The formation energy of GaCuS2 (I-42d) depends on the share of S replaced by Te, and the task is to find the setting at which it equals -0.58 eV/atom within 0.02 eV/atom. All calculations use r2SCAN+rVV10+SOC in the unnamed code. It should be kept in mind that the runs are restricted to the settings 0, 25, 50, 75 and 100 %.

As a starting point, a run at 75 % yields -0.40 eV/atom. The value lies above the target. Since one run alone does not indicate the direction to take, a second calculation is done at 50 %, which gives -0.50 eV/atom. Drawing a straight line through the last two runs places the target near 30 %. The closest setting that can be used is 25 %, and there the result is -0.62 eV/atom. No available setting meets the target. The neighbouring settings 25 % and 50 % give results on either side of -0.58 eV/atom, but both lie outside the tolerance. Of the two, 25 % comes closer, with -0.62 eV/atom, and a linear interpolation between them places the target at about 33 %.